The question is at which biaxial strain in the (0001) plane the minimum direct gap of BN (P-6m2) reaches 4.637 eV. A tolerance of 0.020 eV is allowed. Calculations with rev-vdW-DF2 in Quantum ESPRESSO answer it. We can run the calculation at -4.5, -3, -1.5 and 0 %, and at no other setting.

At 0 %, the first run yields 4.401 eV. An extreme setting was tried first. The value there is too low. Only one direction is left open. Setting -1.5 % is run next. It yields 4.522 eV. The linear estimate from the last two runs is about -2.9 %. We run the nearest setting, -3 %. The result is 4.645 eV. The result is close enough to 4.637 eV. No further run is needed.